For HfPbO3 (cubic perovskite), the mean nearest-neighbour distance is to reach 2.18 Å, within 0.01 Å. The pressure needed for this is found with PBEsol calculations in ABINIT. Runs are available only at 0, 3, 6 and 12 GPa.

At 6 GPa, the first run gives 2.20 Å.

The next run uses 12 GPa and gives 2.18 Å. This choice follows from the last result, which was too high, and from the fact that pressure usually brings the atoms closer together. That is within the tolerance, so no further run is needed.